Which biaxial strain in the (001) plane gives Zn2SiGeN4 (P2_1) a band gap of 2.72 eV, within 0.03 eV? We answer this with PBEsol calculations in VASP. The answer has to come from a fixed set of settings, because runs are possible only at -3, -1.5, 0, +1.5 and +3 %.

The first run, at -3 %, gives 2.90 eV.
Our first choice is the setting at one end of the range, and the result is too high. Only one side is left to search. We continue with 0 %, which gives 2.67 eV.
Since -3 % and 0 % bracket the target, we try -1.5 %, which lies between them, and get 2.80 eV.
The target, 2.72 eV, lies between the results for -1.5 % and 0 %, but neither is within the tolerance. The closest is 0 %, with 2.67 eV. A straight line between the two results reaches the target at about -0.6 %.